Adjustment of biaxial strain in the (001) plane to obtain a prescribed band gap for Zn3P2 (P4_2/nmc)

This section describes a search for the biaxial strain in the (001) plane that brings the band gap of Zn3P2 (P4_2/nmc) to 0.221 eV, with a tolerance of 0.006 eV. All runs use LDA in SIESTA 5.4.2. Prior to these calculations, all structures were relaxed with PBEsol. Runs are restricted to the settings -1, 0, +1 and +2 %.

The first run is made at 0 % and gives 0.298 eV. With the value too high and the direction unknown, the next run is placed at -1 %, where 0.302 eV is found.

Moving in the opposite direction, a run at +1 % is made, giving 0.225 eV. At +1 %, the calculated value of 0.225 eV is sufficiently close to the target, so no further runs are needed.